### GaAlN2 (P3m1): setting the minimum direct gap by biaxial strain in the (11-20) plane

At which biaxial strain in the (11-20) plane does the minimum direct gap of GaAlN2 (P3m1) reach 2.64 eV, within 0.01 eV? Calculations with PBE in the unnamed plane-wave code answer this. At settings other than -2.4, -1.6, -0.8 and 0 %, no runs can be done.

A first calculation at −2.4 % returns 2.73 eV. Too high: that was the outcome of the first run, made at the end of the available range. With the search now confined to one side, −0.8 % is tried next and gives 2.64 eV. The target of 2.64 eV is met within the tolerance, and the search is complete after two runs.